Calculations with revPBE+D3(BJ) in CP2K were used to find the biaxial strain in the (110) plane at which the strain normal to the plane of CaTl2Si2 (P4mm) is -0.495 %, within 0.060 %. Only -1, -0.5, +0.5 and +1 % can be run, and nothing in between.

Starting at -0.5 % gives 0.289 %. Current result: too high. A crystal that is stretched in a plane usually gets thinner across it, so the correction points one way, and +0.5 % is the next run. It gives -0.263 %. From a linear estimate the target lies at about +0.92 %, so next is +1 %, the closest available. It gives -0.528 %. That is within the tolerance of the target, so the search stops here after three runs.